## Which of the crystals of space group P-3m1 has the wanted mean nearest-neighbour distance

To find which of 13 crystals of space group P-3m1 had a mean nearest-neighbour distance of 2.736 Å (tolerance 0.040 Å), I calculated the mean nearest-neighbour distance candidate by candidate using GPAW with PBEsol.

Here is the mean atomic mass for each candidate, which was known beforehand.

```
candidate   mean atomic mass (u)
Al2FeCo3                    47.8
NiPt                       126.9
AuSn2Bi                    160.8
CuAgSn2                    102.2
ZnAl2Pt                     78.6
SrCa2Hg3                   128.3
Ce2HfO6                     61.6
Ta5VC4                     100.4
Cs4AgRhC4                   79.0
InAgSn2                    115.0
Ca2MgNi3H9                  19.3
Zn2PbS3                     72.4
Mg2TiO4                     22.9
```

In earlier results for crystals of space group P-3m1, the mean nearest-neighbour distance was mostly larger when the mean atomic mass was higher, which I used to pick the next candidate.

The first candidate was Cs4AgRhC4, and its mean nearest-neighbour distance came out as 2.230 Å. That was too low, so I took a crystal with a higher mean atomic mass next: SrCa2Hg3, with a mean atomic mass of 128.3 u. It gave 3.229 Å. A linear estimate from the previous two results put the target at a mean atomic mass near 104.0 u. Next was CuAgSn2, whose mean atomic mass of 102.2 u was the closest left, and it came out at 2.661 Å. Since the value was too low, I went for InAgSn2, with a higher mean atomic mass of 115.0 u. It came out at 2.853 Å. After four runs, I stopped the search with nothing found. The target was 2.736 Å. The results and the search rule put the wanted mean atomic mass between 102.2 u and 115.0 u, and no candidate left untried had a mean atomic mass there. The nearest we got was CuAgSn2, with 2.661 Å.